The task is to find, among 10 crystals that contain sulfur, a crystal with a transverse speed of sound of 1.99 km/s, to within 0.03 km/s. Each candidate is calculated separately with SevenNet-l3i5 in SevenNet. We start from what is known. The following table lists the mean atomic mass of each candidate.

| candidate | structure | mean atomic mass (u) |
|---|---|---|
| Cd2Hg2SeS3 | Cm | 100.1 |
| ZnBeS2 | I-42d | 34.6 |
| GdNbS4 | C2/c | 63.1 |
| GaCuHg2S4 | Aem2 | 82.8 |
| Ga2CuAgTe2SeS | P1 | 84.6 |
| Zn2Cd2SeS3 | Cm | 66.3 |
| MgZnCd2S4 | P3m1 | 55.3 |
| ZnPb5Se2S4 | C2/m | 115.6 |
| CdPbSeS | R3m | 107.7 |
| Cd6Se5S | R3 | 91.8 |

In earlier results for crystals that contain sulfur, crystals with a higher mean atomic mass mostly show a lower transverse speed of sound. The choice of candidate follows this trend.

1. Our first calculation is for Cd6Se5S. The transverse speed of sound is 1.63 km/s.
2. The result falls short of the target. So we look for a lower mean atomic mass and take GaCuHg2S4, with 82.8 u. Its result is 1.79 km/s.
3. A straight line through the last two results puts the target at a mean atomic mass of about 71.6 u. Of the crystals left, Zn2Cd2SeS3 comes nearest, with 66.3 u. It gives 1.97 km/s.

The result lies within the tolerance, so we have found the crystal we wanted after three runs.